Using r2SCAN in VASP 6.6.1, we looked for the biaxial strain in its plane at which the minimum direct gap of Tl2O (single layer) equals 1.057 eV to within 0.020 eV. The calculations can only be carried out at -3, -1.5, 0, +1.5 and +3 %, so the answer has to come from among these settings.

At +3 %, the first calculation yields 1.404 eV. Since the extreme setting we began with gave a value that was too high, the search could only proceed in one direction. Running 0 % next gave 1.264 eV. Drawing a straight line through the last two results puts the target near −4.4 %, so we run at −3 %, the closest setting available, and get 1.071 eV. That is close enough to the target of 1.057 eV, and no further runs are needed.